### Search over pressure for a prescribed mean nearest-neighbour distance of Cu3SbS4 (I-42m)

This search determines the pressure that brings the mean nearest-neighbour distance of Cu3SbS4 (I-42m) to 2.25 Å, within 0.01 Å. Calculations use PBEsol and are performed in VASP. Runs are available only at the following settings: 0, 4, 8 and 12 GPa.

At 0 GPa, the calculated value is 2.29 Å. As pressure usually brings the atoms closer together, a value that is too high indicates on which side to continue. The next run uses 8 GPa and yields 2.23 Å. A straight line through the two most recent results crosses the target at approximately 5.3 GPa. Calculated at 4 GPa: 2.25 Å. This value lies within the tolerance around the target of 2.25 Å, so the search stops here.